### Searching crystals that contain selenium for a target transverse speed of sound

Using UPET at the PET-OMAD-S level, I search 11 crystals that contain selenium for a transverse speed of sound of 2.006 km/s, with a tolerance of 0.030 km/s, calculating one candidate at a time. For guidance, the table below gives the known mean atomic mass of each candidate.

```
candidate	structure	mean atomic mass (u)
CdSe	rock salt	96
Li2YSbTe3Se	Pm	86
ZnWSe4	Cc	94
Be4Te3Se	P-4m2	62
Ge3TeSe2	P2/m	84
CdAg2SiSe4	I-42m	84
AlAgSiTeSe3	P1	75
Zn2CdSe2S	I-4m2	72
ZnCd3Hg2Se5S	P3m1	103
Mg2Cd2SeS3	Cm	56
Y4Se3	R-3m	85
```

In earlier results for crystals that contain selenium, candidates with a higher mean atomic mass mostly showed a lower transverse speed of sound. I choose the next candidate accordingly.

I begin with Zn2CdSe2S and find a transverse speed of sound of 2.154 km/s. The value lies above the target, so I select AlAgSiTeSe3, with a higher mean atomic mass of 75 u. I find 1.985 km/s. I therefore take this crystal as the one I was looking for, since its result meets the target within the tolerance. In total I made two runs.